For GaInN2 (Pmn2_1), the lattice parameter b depends on the share of N replaced by S. This search finds the share of N replaced by S that gives a lattice parameter b of 6.0928 Å, within 0.0060 Å. The calculations are done with CHGNet 0.3.0 in the chgnet package. Calculations are restricted to the settings 0, 6.25, 12.5 and 25 %.

At 6.25 %, the first run gives 6.0042 Å.
The result lies below the target. The direction of change is not yet known. The next run, at 12.5 %, gives 6.0229 Å.
The change moved the value toward the target without reaching it. The next run continues in the same direction, at 25 %. It gives 6.0902 Å.
This meets the tolerance. The workflow ends the search.